### Mean nearest-neighbour distance of Al2In3As5 (R3m) as a function of biaxial strain in the (0001) plane

The question is this. At what biaxial strain in the (0001) plane does the mean nearest-neighbour distance of Al2In3As5 (R3m) reach 2.5115 Å, within 0.0008 Å? We answer it with GFN1-xTB calculations in tblite 0.8.0. We can only run the calculations at -1, 0, +1 and +2 %.

The first run is at -1 %. It gives 2.5004 Å. The current value is too low. It is known that stretching a crystal usually moves its atoms apart. This points towards +1 %, which gives 2.5118 Å. The target is met, so the search finishes.